We search 8 crystals of space group Pa-3 for one with a lattice parameter a of 6.732 Å, within 0.050 Å, computing candidates one by one with PBE+D3(BJ) in CP2K.

The candidates and their known mean atomic masses are as follows.

```
candidate  mean atomic mass (u)
P2C                        24.7
SnP2                       60.2
HgSe2                     119.5
HgO2                       77.5
HgS2                       88.2
SiP2                       30.0
AlAs                       51.0
GaSb                       95.7
```

Among crystals of space group Pa-3, a higher mean atomic mass has mostly gone with a larger lattice parameter a in earlier results, and the search uses this as a guide.

A first run on HgO2 yields 5.574 Å.

The value lies below the target. Next is HgSe2, whose mean atomic mass of 119.5 u is higher, and it gives 6.761 Å.

That matches the target of 6.732 Å, and the search among crystals stops here.